Finding the pressure that gives KAuSeO6 (P312) the desired volume per atom

The aim here is to find the pressure at which the volume per atom of KAuSeO6 (P312) reaches 14.20 Å³ within 0.10 Å³, using PBE calculations in VASP. Runs are available at 0, 4, 8 and 12 GPa and at no other settings, which means the setting in question can only be one of these.

At 0 GPa, the first value obtained is 15.40 Å³.

It is known that pressure lowers the volume per atom. With the current value too high, this pointed the search toward 4 GPa, and the run there gave 14.26 Å³.

Since the value is within the tolerance, the search ends at this run, having used two runs in total.